Searching among crystals that contain indium for a crystal with a prescribed effective electron mass

Which of 13 crystals that contain indium has an effective electron mass of 0.25 mₑ, to within 0.02 mₑ? To answer this, the effective electron mass is calculated candidate by candidate with SCAN, using GPAW. All calculations start from crystal structures that had been relaxed beforehand with r2SCAN. Values of the minimum direct gap from earlier calculations are available for all candidates and are listed below.

\begin{tabular}{lr}
\hline
candidate & minimum direct gap (eV) \\
\hline
Li2GaInS4 (I-42m) & 2.483 \\
YScInN3 (Imm2) & 1.992 \\
Al2Ga3InP6 (P3m1) & 1.604 \\
Zn2Al3InO8 (R-3m) & 3.546 \\
AlGaInN3 (Cm) & 1.663 \\
AlGa2InO6 (R3) & 3.489 \\
In5AsP4 (Cm) & 0.671 \\
Na3InF6 (Fm-3m) & 5.640 \\
Ga2InAs2P (Imm2) & 0.807 \\
In2SiGeO7 (Cm) & 3.094 \\
YScIn2N4 (P4mm) & 1.089 \\
Sc3Zn2InO8 (R-3m) & 3.539 \\
GaInN2 (P3m1) & 0.603 \\
\hline
\end{tabular}

For crystals that contain indium, earlier results indicate that a larger minimum direct gap mostly comes with a larger effective electron mass, so the next candidate is picked accordingly. The first candidate is AlGaInN3, for which the effective electron mass comes out as 0.18 mₑ. The result is below the target, so we continue with Li2GaInS4, a candidate with a larger minimum direct gap (2.483 eV), and obtain 0.25 mₑ. This lies within the tolerance around the target of 0.25 mₑ, so this crystal is the one sought, found after two runs.